## Screening crystals that contain niobium for a wanted formation energy

We have 14 crystals that contain niobium and want the one whose formation energy is -0.6506 eV/atom, within 0.0600 eV/atom. Each candidate gets its own r2SCAN calculation in GPAW, one after another.

We already know the mean atomic mass of all the candidates:

\begin{tabular}{lrr}
\hline
candidate & structure & mean atomic mass (u) \\
\hline
ZrHfTiNbSi4 & Pm & 65 \\
Nb2O5 & Pmmn & 38 \\
TiNb2CoCu6 & P4mm & 67 \\
NbAlNi2 & Heusler & 59 \\
NbW2CN2 & Cm & 83 \\
TaNb2P3 & C2/m & 77 \\
Hf2NbVN4 & Cm & 70 \\
HfNbWC3 & P3m1 & 82 \\
TaNb3B4 & Pm-3m & 63 \\
TaNbMo2C2 & P3m1 & 82 \\
ZrNb5N6 & R32 & 53 \\
ScNbN2O & Cmmm & 36 \\
Zr2HfNbSi4 & Pm & 71 \\
NbV2B6 & R-3m & 29 \\
\hline
\end{tabular}

Among earlier results for crystals that contain niobium, those with a higher mean atomic mass mostly have a higher formation energy, so that is what guides the choice here.

1. The first candidate is ZrHfTiNbSi4, with a formation energy of -0.8087 eV/atom.
2. Since that is too low, Hf2NbVN4, with a higher mean atomic mass of 70 u, is next. Result: -1.5482 eV/atom.
3. The rule of thumb let us down with Hf2NbVN4, whose result moved away from the target. The mean atomic mass is only part of the picture, and we continue. We're below the target, so we pick NbW2CN2, whose mean atomic mass of 83 u is higher. That gives -0.4906 eV/atom.
4. We're above the target, so we pick TaNb2P3, whose mean atomic mass of 77 u is lower. That gives -0.6768 eV/atom.

With that result, close to -0.6506 eV/atom, this crystal is the one the search was looking for.